## Locating a required density among crystals of space group P-6m2

Among 9 crystals of space group P-6m2, a crystal with a density of 1.9 g/cm³, within 0.2 g/cm³, is sought. Candidates are calculated one after another with PBE, using VASP.

The following table lists the candidates with their previously known mean atomic mass.

| candidate | mean atomic mass (u) |
|---|---|
| WSi2C3 | 46.01 |
| BeAl3 | 22.49 |
| Be8H | 8.12 |
| TaAl5B | 46.67 |
| ZnBe4Te | 38.17 |
| ScWF | 82.60 |
| ZnO5 | 24.23 |
| Hf3Ta2F | 152.73 |
| ScSbTe4 | 112.85 |

The choice of the next candidate is guided by earlier results for crystals of space group P-6m2, in which a higher mean atomic mass is mostly accompanied by a higher density.

The first calculation concerns TaAl5B. Its density comes out at 2.9 g/cm³.

Since the value exceeds the target, the next candidate should have a lower mean atomic mass. The calculation for ZnO5, whose mean atomic mass is 24.23 u, gives 4.2 g/cm³.

The value for ZnO5 lies further from the target than before, although the rule of thumb suggested otherwise. Factors other than the mean atomic mass therefore play a role. The search is continued. As the value is too high, a candidate with a lower mean atomic mass is selected, namely Be8H, with 8.12 u. Its result is 1.8 g/cm³.

This crystal is therefore the one sought, and the search ends here.